Here we search for the biaxial strain in the (110) plane that brings the volume per atom of SiC (zinc blende) to 10.908 Å³ within 0.020 Å³, using PBE in Quantum ESPRESSO 7.5. Our choice is restricted to 0, +0.75, +1.5 and +2.25 %, because these are the only settings at which a run can be done.

The first run, at 0 %, gives 10.498 Å³. At this point the value is too low. Recall that stretching a crystal usually gives it more volume. Following this, we move to +1.5 %, which gives 10.774 Å³. From the last two runs, a straight line suggests +2.23 %. We take the nearest available setting, +2.25 %, and obtain 10.916 Å³. This matches the target of 10.908 Å³ within the tolerance, so the search stops after three runs.